The question is which of 13 crystals that contain potassium reaches a minimum direct gap of 4.8 eV, with a tolerance of 0.1 eV. Candidates are calculated individually with PBE in GPAW 26.7.0. The table lists the formation energy of each candidate, taken from earlier calculations.

```
candidate  structure  formation energy (eV/atom)
K6MgTe4       P6_3mc                     -1.0541
K5AuSb2         R-3m                     -0.4863
RbKH2           R-3m                     -0.1779
RbK3F4          Cmmm                     -2.6864
K3Cr2AgO8      P-3m1                     -1.7776
KSrI3         P4/mbm                     -1.7199
RbK2ScCl6      Fm-3m                     -2.0387
KNa2S3          Amm2                     -0.8618
KV2SbO8          R-3                     -2.0204
CsKPdBr4        Pmmm                     -1.2903
KScSn2O6        Pmm2                     -1.9716
KTlSnF6         P3m1                     -2.4912
KAg2SbS4       I-42m                     -0.3940
```

The candidates are crystals that contain potassium. For such crystals that contain potassium, earlier results link a higher formation energy with a smaller minimum direct gap in most cases. The choice relies on this link.

1. The first candidate is KV2SbO8, with a minimum direct gap of 2.7 eV.
2. Below target. Next is RbK3F4, chosen for its lower formation energy (-2.6864 eV/atom), with the result 5.8 eV.
3. Fitting a straight line to the last two points gives a target formation energy near -2.4716 eV/atom. KTlSnF6, with -2.4912 eV/atom, is the nearest candidate left and gives 4.8 eV.

This is within the tolerance. The search ends after three runs with this crystal.